We want to find the biaxial strain in the (0001) plane that brings the in-plane stress of Hf2P (P-62m) to 5.01 GPa, give or take 0.50 GPa, using PBEsol in VASP. Runs can be done at -3, -1.5, +1.5 and +3 %, but not at any setting in between or beyond.

The first run, at +1.5 %, gives 3.51 GPa. So far the value is too low. Since more stretching needs more tensile stress, the next setting to try is +3 %, which gives 4.69 GPa. This lies within the tolerance, and we stop here after two runs.